## Solving for the biaxial strain in the (0001) plane at which HfMo5CN5 (P3m1) reaches a target volume per atom

We seek the biaxial strain in the (0001) plane at which HfMo5CN5 (P3m1) has a volume per atom of 10.211 Å³, within 0.020 Å³. The calculations use PBE in VASP. The search is limited to the settings -2.25, -1.5, -0.75 and 0 %.

A run at 0 % comes first. It returns 10.448 Å³. The value so far is too high. We know that stretching a crystal usually gives it more volume. The next setting is therefore -0.75 %. It gives 10.333 Å³. A linear estimate puts the target at about -1.55 %. The closest setting we can use is -1.5 %. This yields 10.217 Å³. The target of 10.211 Å³ is met within the tolerance. The search stops here.